**Finding the share of P replaced by As that gives B2PN (R3m) a chosen mean nearest-neighbour distance**

Here the mean nearest-neighbour distance of B2PN (R3m) should come out at 1.703 Å, within 0.001 Å. The unknown is the share of P replaced by As. We search for it with GFN1-xTB runs in tblite 0.8.0. Only a fixed set of settings is allowed: 0, 25, 50, 75 and 100 %.

The first run is at 75 %. It gives 1.715 Å. The value is above the target. To find out which way to move, we add a run at 50 %. This gives 1.707 Å.

That step went the right way but not far enough. We go further, to 0 %. This gives 1.698 Å. A straight line through the last two runs reaches the target at about 28 %. The nearest setting available is 25 %. It gives 1.701 Å. The target of 1.703 Å lies between the results for 25 % and 50 %. These are neighbouring settings. Neither result is within the tolerance. The closest is 25 %, at 1.701 Å. A straight line between the two reaches the target at about 33 %.

Here are all the runs from this section, listed in the order they were made.

```
share replaced (%)  mean nearest-neighbour distance (Å)
75                                                1.715
50                                                1.707
0                                                 1.698
25                                                1.701
```